The task is to find the biaxial strain in the (001) plane at which Zr3HfO8 (P-42m) has a static permittivity of 174, allowing a deviation of 7. To do so, we perform calculations with PBEsol in VASP 6.6.1. It should be kept in mind that runs are possible at -1, 0, +1 and +2 % and at no other settings.

Our starting point is 0 %, which gives 54. So far the result is too low. To find out which direction raises it, we try +1 % and obtain 78. The last step went in the right direction but not far enough, so we go further, to +2 %. This gives 178. This is within the tolerance of the target, so the search ends here after three runs. An interpolation between the runs suggests that the value of exactly 174 corresponds to roughly +1.96 %.